To find an elastic constant C44 of 4.6 GPa within 1.0 GPa among 13 crystals of space group P6_3/mmc that contain arsenic, candidates are calculated one at a time with PBEsol in VASP 6.6.1.

Earlier calculations give the following values of volume per atom for the candidates.

```
candidate  volume per atom (Å³)
Li3As                      15.7
KHgAs                      29.5
K3As                       36.5
Rb3As                      41.8
BaAuAs                     26.5
CaAgAs                     21.7
SrAl2As2                   24.4
BaLiAs                     26.3
SrRhAs                     22.6
Nb2BAs                     14.5
CaAuAs                     21.8
Li2CuAs                    14.6
KZnAs                      25.9
```

For crystals of space group P6_3/mmc that contain arsenic, earlier results indicate that the elastic constant C44 is mostly lower where the volume per atom is larger. This guides the choice.

1. KZnAs comes first and gives 15.4 GPa.
2. This is too high, so a crystal with a larger volume per atom follows: BaAuAs (26.5 Å³), which gives 29.5 GPa.
3. The result for BaAuAs moved away from the target, against the rule of thumb, so the volume per atom is not all that counts. The search continues. A larger volume per atom should lower the result, so KHgAs (29.5 Å³) is calculated next, giving 11.4 GPa.
4. Too high. The next candidate has a larger volume per atom: K3As, at 36.5 Å³, gives 5.2 GPa.

This result is within tolerance of the target, so this is the crystal sought.